The aim here is to identify, among 10 crystals that contain oxygen, a crystal whose density equals 7.3 g/cm³ within 0.1 g/cm³. Candidates are calculated one after another with PET-OMat-S in UPET.

For each candidate, the mean atomic mass is already available and is listed below.

| candidate | mean atomic mass (u) |
|---|---|
| Na2CoRuO4 (C2/m) | 33.7 |
| LaScAl2O6 (Fm-3m) | 33.4 |
| LaEuTi2O6 (P4/mmm) | 48.3 |
| Mg4CdO5 (Immm) | 29.0 |
| MgTi2O4 (spinel) | 26.3 |
| Ta2MnFeO8 (Cm) | 50.1 |
| Mn2Bi2Se2O3 (I4/mmm) | 81.5 |
| BaNbCrPbO6 (F-43m) | 58.5 |
| BaMo2O6 (P-31m) | 47.2 |
| Hf4SiGeSn2O16 (P-4m2) | 54.5 |

The choice is guided by a trend in earlier results for crystals that contain oxygen: those with a higher mean atomic mass mostly show a higher density.

The first candidate is Mn2Bi2Se2O3, for which the density comes out as 7.5 g/cm³.

Since the value exceeds the target, the next candidate should have a lower mean atomic mass. The choice falls on BaNbCrPbO6 (58.5 u), which gives 7.3 g/cm³.

With this value, the crystal meets the target of 7.3 g/cm³ and the search is complete after two runs.